### Screening crystals of space group R3 for a target band gap

In this exercise we look among 12 crystals of space group R3 for one with a band gap of 2.09 eV, within 0.10 eV. The band gap is calculated for one candidate at a time with r2SCAN in the unnamed plane-wave code. Before starting, we gather the mean nearest-neighbour distance of each candidate from earlier calculations in the following table.

```
candidate,mean nearest-neighbour distance (Å)
LiNbSbHO6,1.745
LiTa2AgSe6,2.481
AlGaIn2S6,2.440
AlGa5N6,1.921
TaWMoAs3,2.567
Ni3SO6,1.783
AlGaIn2Se6,2.582
AlGaIn2O6,1.974
Mg2GeSnS6,2.454
Ti2MnNiO6,1.899
Zn6Se5S,2.404
Si7Ge,2.331
```

Earlier results for crystals of space group R3 show that those with a larger mean nearest-neighbour distance mostly have a smaller band gap, and we use this to guide the choice of candidates.

We begin the search with TaWMoAs3, obtaining a band gap of 0.00 eV.

Too low. A crystal with a smaller mean nearest-neighbour distance should bring us closer, so we try AlGa5N6 with 1.921 Å, which gives 2.75 eV.

Too high. A crystal with a larger mean nearest-neighbour distance should bring us closer, so we try AlGaIn2O6 with 1.974 Å, which gives 2.82 eV.

The result for AlGaIn2O6 moved away from the target, against the rule of thumb, so the mean nearest-neighbour distance is not all that counts. We continue the search. Since we are above the target, the next candidate should have a larger mean nearest-neighbour distance. We choose Zn6Se5S, whose mean nearest-neighbour distance is 2.404 Å, and get 2.02 eV.

The search among the crystals is complete, since this one meets the target of 2.09 eV.